### Among crystals that contain silicon: a crystal with a target bulk modulus

Among 10 crystals that contain silicon, the one with a bulk modulus of 212 GPa, within 5 GPa, is sought. The bulk modulus is calculated for one candidate at a time, with LDA in the unnamed code. Earlier calculations give the following values of formation energy for the candidates.

| candidate | formation energy (eV/atom) |
|---|---|
| WSi2 (I4/mmm) | −0.4409 |
| YNbSiGeO8 (I-4m2) | −2.9709 |
| Si7Ge7SnC (R3m) | 0.1484 |
| LaNbSiGeO8 (I-4m2) | −2.8545 |
| Si2Ge3C (I-4m2) | 0.3902 |
| Si7SnC8 (F-43m) | −0.0815 |
| ThHfSi2O8 (I-4m2) | −3.5636 |
| ScNbSiGeO8 (I-4m2) | −2.9526 |
| SiGe2SnO8 (C2/m) | −2.2396 |
| Si2Ge3C (Imm2) | 0.1908 |

The choice is guided by earlier results for crystals that contain silicon. In these, a higher formation energy mostly went with a lower bulk modulus.

A first calculation is made for SiGe2SnO8. It gives 249 GPa.

Too high a value is found. Next comes WSi2, whose formation energy is higher, at −0.4409 eV/atom. The result is 239 GPa.

The result is too high. A higher formation energy is therefore sought. Si2Ge3C (Imm2) is chosen (0.1908 eV/atom), and it gives 104 GPa.

A straight line through the last two results puts the target at a formation energy of about −0.3146 eV/atom. Of the crystals left, Si7SnC8 comes nearest, with −0.0815 eV/atom. It gives 216 GPa.

A value of 216 GPa is found for Si7SnC8. This meets 212 GPa. All together, four runs were needed.